To find a crystal among 11 crystals of space group P3m1 with a band gap of 2.243 eV to within 0.200 eV, sequential rSCAN calculations were carried out in Quantum ESPRESSO. The geometries were taken from an earlier relaxation with r2SCAN.

The following table contains the mean atomic mass of all candidates, which was known in advance.

```
candidate  mean atomic mass (u)
MgZrN2                    35.89
AlBN2                     16.45
ZrCuN2                    45.70
TiNb2MoN4                 48.21
TaW2Mo2C5                 80.06
Mg2ZnCdO4                 36.30
Al5BN6                    19.15
Sc5BN6                    26.64
Ru3Mo2                    99.02
MgZnO2                    30.42
MgZn3O4                   35.56
```

The selection relied on a trend observed earlier for crystals of space group P3m1: where the mean atomic mass was higher, the band gap was mostly smaller.

First, 1.210 eV was obtained for Mg2ZnCdO4. The value lay below the target, and the search moved to a lower mean atomic mass. The candidate Al5BN6, with a mean atomic mass of 19.15 u, gave 4.474 eV. The last two results, joined by a straight line, pointed to a mean atomic mass of about 30.87 u. Among those left, MgZnO2 was closest at 30.42 u, and it gave 2.337 eV. This crystal was accordingly the one sought, and no further candidates were examined after three runs.